**Screening crystals of four elements for a target effective hole mass**

Which of these 9 crystals of four elements has an effective hole mass of 0.58 mₑ, within 0.06 mₑ? The effective hole mass is calculated with LDA in Quantum ESPRESSO, one candidate at a time. All calculations start from structures that had already been relaxed with PBEsol. The table below lists the minimum direct gap of each candidate, taken from earlier calculations.

```
candidate	structure	minimum direct gap (eV)
La2ZrPbO6	P2_1/c	1.1
MgZrAl2O6	P4/mmm	2.7
AlGa2InAs4	Pm	0.3
TiPbBi2O6	R3	2.3
TaNbGeO6	P4_2nm	0.9
Ba3Nb2PbO9	P-3m1	2.1
Al2Ga3InN6	P3m1	0.9
AlGaCu2Se4	I-4	0.4
Al2InB3N6	P3m1	0.7
```

For crystals of four elements, earlier results point to a simple pattern: the minimum direct gap and the effective hole mass tend to rise together. A larger minimum direct gap mostly means a larger effective hole mass, and the choice follows from that.

Starting with MgZrAl2O6, the calculation gives 1.80 mₑ.

Too high. Moving to a smaller minimum direct gap, the next choice is Al2Ga3InN6 (0.9 eV), which yields 0.58 mₑ.

So this is the crystal in question, and the search stops after two runs.